### A target elastic constant C13 among crystals of space group I4/mmm

Which of 11 crystals of space group I4/mmm reaches an elastic constant C13 of 110.3 GPa, within 4.0 GPa, is settled by calculation. With PBE in the unnamed plane-wave code, the candidates are treated one at a time. The following table gives, for each candidate, the volume per atom obtained in earlier calculations.

```
candidate    volume per atom (Å³)
In4Cu                        23.6
Cs2RbCl3                     42.2
Al2Co                        12.9
TaBe12                        8.6
Cs2RbI3                      58.1
Sc3AlN4                      10.8
Cs2RbBr3                     48.2
Cs2RbF3                      27.1
Ba3Zr2O7                     16.3
Y2InTl5                      27.0
Na4MgTe2Br2                  28.2
```

The choice is guided by what earlier results show for crystals of space group I4/mmm: a larger volume per atom usually comes with a lower elastic constant C13.

For Cs2RbI3, the first candidate, the calculation gives an elastic constant C13 of 2.9 GPa.

The result lies below the target. We therefore turn to a crystal with a smaller volume per atom, namely Ba3Zr2O7 (16.3 Å³), and obtain 68.5 GPa.

To bring the value up, we move to a smaller volume per atom and take Sc3AlN4, at 10.8 Å³. The calculation gives 124.5 GPa.

The two latest results, taken on a straight line, point to a volume per atom of roughly 12.2 Å³. We choose Al2Co, whose volume per atom of 12.9 Å³ is the nearest remaining, and obtain 110.3 GPa.

With this, the crystal that matches the target of 110.3 GPa has been found.